## Selecting a candidate by net spin moment per atom from crystals that contain tantalum

Question: which of 10 crystals that contain tantalum has a net spin moment per atom of 0.245 μB, within 0.010 μB? The net spin moment per atom is calculated for one candidate at a time with PBEsol in CP2K. Relaxation of the crystal structures had been carried out with PBE beforehand.

Known values of the density of states near the Fermi level, from earlier calculations, are as follows.

| candidate | structure | DOS within 0.2 eV of the Fermi level (states/eV per atom) |
|---|---|---|
| TiTa2CrN4 | P3m1 | 0.53 |
| TiTaO4 | Cmmm | 0.51 |
| TaMn | Cmmm | 1.13 |
| Ta2CrRuN4 | P3m1 | 0.74 |
| TaMnSi4 | C2/m | 0.31 |
| TaCrN2 | P-6m2 | 0.61 |
| Li2TaOsO6 | R3 | 0.31 |
| TaVO4 | Cmmm | 0.52 |
| TaMoO4 | Cmmm | 0.91 |
| HfTa2CrN4 | P3m1 | 0.50 |

Within crystals that contain tantalum, the density of states near the Fermi level and the net spin moment per atom have tended to move in opposite directions: those with a higher density of states near the Fermi level mostly have a smaller net spin moment per atom. This informs the choice. The first candidate is TaMn, and its net spin moment per atom comes out as 0.000 μB. Since the result falls short, TaCrN2 is chosen for its lower density of states near the Fermi level of 0.61 states/eV per atom. Result: 0.211 μB. On a linear estimate, the target corresponds to a density of states near the Fermi level of about 0.53 states/eV per atom. Running TiTa2CrN4, the closest remaining candidate at 0.53 states/eV per atom, gives 0.241 μB. Target of 0.245 μB met. This crystal is the one the search was after.